I want the biaxial strain in the (001) plane that brings the volume per atom of RbLaAu4O8 (I-4) to 13.809 Å³, within 0.040 Å³, and I find it through PBEsol calculations in VASP. Calculations can be run at -3.6, -2.4, -1.2 and 0 %, but not at values in between or beyond these.

The first run, at 0 %, gives 14.346 Å³.

So far the result has been too high. Stretching a crystal usually gives it more volume, which is why I chose −1.2 % for the next run. The result was 14.132 Å³.

Moving the same way again, I run at −2.4 %, since the last step did not go far enough. The result is 13.915 Å³.

The change helped but not enough. Going on to −3.6 %, I get 13.697 Å³.

This search found no setting within the tolerance. The target, 13.809 Å³, lies between the results of the neighbours −3.6 % and −2.4 %. I keep −2.4 % as the closest, with 13.915 Å³, and a linear estimate between the two gives about −3.0 %.